### A target mean nearest-neighbour distance among crystals of the NiAs type

Which of 11 crystals of the NiAs type has a mean nearest-neighbour distance of 2.296 Å? A deviation of up to 0.020 Å is accepted. The mean nearest-neighbour distance is computed with r2SCAN in the unnamed plane-wave code, for one crystal after another. The mean atomic mass of every candidate is already known and is listed below.

| candidate | mean atomic mass (u) |
|---|---|
| HfN | 96.2 |
| ZnTe | 96.5 |
| AuBi | 203.0 |
| GaSn | 94.2 |
| CrP | 41.5 |
| NbSe | 85.9 |
| RhSn | 110.8 |
| WP | 107.4 |
| SiGe | 50.4 |
| ZrN | 52.6 |
| MoP | 63.5 |

For crystals of the NiAs type, earlier results show a trend. Where the mean atomic mass is higher, the mean nearest-neighbour distance is mostly larger. The choice of candidates follows this trend.

The first candidate is SiGe. Its mean nearest-neighbour distance comes out as 2.613 Å.

The value is too high. CrP is calculated next, because its mean atomic mass of 41.5 u is lower. The result is 2.314 Å.

This crystal is the one that was looked for. The search ends here.